## Pressure required for a target lattice parameter a in PbBi2Te4 (I-4m2)

Target: a lattice parameter a of 6.3837 Å for PbBi2Te4 (I-4m2), to within 0.0100 Å. Variable: pressure. Calculations: optB88-vdW, SIESTA 5.4.2. Calculations are available only at 0, 1.5, 3 and 6 GPa.

The first run, at 0 GPa, gives 6.4260 Å.

It is known that pressure usually shortens the lattice parameters. As the value so far is too high, the search continued with 1.5 GPa. The result was 6.3536 Å.

Neither 0 GPa nor 1.5 GPa gives a result within the tolerance, although the target 6.3837 Å lies between their results and no setting lies between them. The better of the two is 1.5 GPa, at 6.3536 Å. The linear estimate for the target is about 0.9 GPa.